For ZnSe (zinc blende), the Debye temperature is to be brought to 344 K, within 9 K, by varying the share of Zn replaced by Be. Calculations with PET-OMAD-S in UPET supply the values. Calculations are available only at 0, 25, 50, 75 and 100 %.

The first run, at 25 %, gives 307 K. Since the value is too low and one run cannot indicate the direction, 50 % is tried next and gives 342 K. The target was 344 K. This result is within the tolerance, so no further run is needed.